Goal of this workflow: a formation energy of −0.270 eV/atom (within 0.008 eV/atom) for GeSn2Te4 (C2/m), reached by adjusting the share of Te replaced by Se. Each run is a PET-OMAD-S calculation in UPET 0.3.1. Calculations are possible at 0, 25, 50, 75 and 100 %, and at no other settings.

The first run, at 25 %, gives −0.194 eV/atom. Too high so far. A second run at 0 % will show which direction to take, and it gives −0.152 eV/atom. Going by a straight line through the two latest results, the target should be at roughly 70 %. So we take 75 %, the nearest available, and obtain −0.270 eV/atom. That is close enough to −0.270 eV/atom, and the search ends after three runs.